Aim: find the thickness of a film with (100) faces at which HfVSi (P4/nmm) has a density of states near the Fermi level of 0.93 states/eV per atom, within 0.02 states/eV per atom, using LDA in VASP 6.6.1. The geometries used here were relaxed with r2SCAN beforehand. Settings are limited to 3.6, 5.4, 7.2 and 9.1 Å.

A first run at 5.4 Å yields 1.06 states/eV per atom. Too high. One run gives no direction, so the second is at 7.2 Å, giving 0.94 states/eV per atom. With this result inside the tolerance, the search is complete.